To find which of 8 films that contain iron reaches a maximum atomic spin moment of 2.77 μB within 0.03 μB, candidates are calculated in turn with PBE+rVV10L in VASP 6.6.1. The crystal structures used here had been relaxed beforehand with PBE. The table below gives the density of states near the Fermi level of each candidate, taken from earlier calculations.

```
candidate          crystal structure                     film  DOS within 0.2 eV of the Fermi level (states/eV per atom)
CrFeBP(100)                   Pmn2_1                    6.8 Å                                                      0.692
FeCo(100)                          –   8 Å, Fe at the surface                                                      1.077
Fe2RuOs(110)                       –   8 Å, Os at the surface                                                      1.323
Mn3Al5Fe2Ge5(100)                  –  10 Å, Fe at the surface                                                      0.537
Fe2RhRu(110)                       –   8 Å, Rh at the surface                                                      1.493
Fe2NiRu(110)                       –   8 Å, Ni at the surface                                                      1.247
AlFe(110)                  CsCl type                    8.1 Å                                                      0.938
FeRu(110)                          –   8 Å, Ru at the surface                                                      1.525
```

Previous work on films that contain iron indicates that a higher density of states near the Fermi level usually accompanies a larger maximum atomic spin moment. This relation helps decide which candidate to try next.

We begin with AlFe(110), for which the calculation gives 2.10 μB. Since the last result is too low, Fe2RhRu(110) is chosen next for its higher density of states near the Fermi level of 1.493 states/eV per atom. The calculation gives 3.08 μB. A straight line through the last two results puts the target at a density of states near the Fermi level of about 1.317 states/eV per atom. Of the candidates left, Fe2RuOs(110) (1.323 states/eV per atom) comes nearest, and it gave 2.72 μB. After three runs, the search ends without a match. The results so far, taken together with the rule that guided the search, indicate that the wanted crystal should have a density of states near the Fermi level between 1.323 states/eV per atom and 1.493 states/eV per atom. None of the untried candidates falls in that range, however. The closest result was that of Fe2RuOs(110), at 2.72 μB.